Screening of films with (110) faces by ionisation energy

To find an ionisation energy of 4.88 eV within 0.10 eV among 13 films with (110) faces, the candidates are calculated one by one with PBE in CP2K. The structures were taken from an earlier relaxation with PBEsol. For each candidate, the band gap is known from earlier calculations and is given below.

| candidate | crystal structure | film | band gap (eV) |
|---|---|---|---|
| Sc3Al2N5(110) | C2/m | 11.6 Å | 0.68 |
| Zn2GeO4(110) | I-42d | 12.6 Å | 2.06 |
| GaInP2(110) | I-42d | 4.0 Å | 1.85 |
| HfSnS4(110) | Imma | 10.2 Å | 1.12 |
| Mg4ZnO5(110) | C2/m | 8.5 Å | 1.61 |
| K4NiPtH4(110) | P4/mmm | 8.5 Å | 0.16 |
| ScAlN2(110) | P4/mmm | 4.3 Å | 1.12 |
| Ti2N2O(110) | Cmc2_1 | 10.3 Å | 2.10 |
| Mg3ZnO4(110) | P4/mmm | 6.3 Å | 2.32 |
| YSc3InN5(110) | I4mm | 6.9 Å | 0.89 |
| TiSnSe4(110) | Imma | 10.4 Å | 0.49 |
| HfNiSi(110) | half-Heusler | 4.0 Å | 0.20 |
| V2Cd2O7(110) | C2/m | 16.3 Å | 2.55 |

Earlier results for films with (110) faces show that those with a larger band gap mostly have a higher ionisation energy. This guides the choice of candidates.

The first candidate is HfNiSi(110), with an ionisation energy of 3.94 eV. The result lies below the target. The search therefore moves to Sc3Al2N5(110), whose band gap is larger at 0.68 eV, and obtains 4.63 eV. A straight line through the previous two results reaches the target at a band gap of about 0.85 eV. Calculating YSc3InN5(110), the closest remaining candidate at 0.89 eV, gives 3.53 eV. The calculation for YSc3InN5(110) did not bring the result closer to the target, which shows that factors other than the band gap play a part. The search goes on. To raise the value, the next candidate is Mg4ZnO5(110), with a larger band gap of 1.61 eV. Its result is 4.94 eV. This is the crystal that was looked for, and the search ends.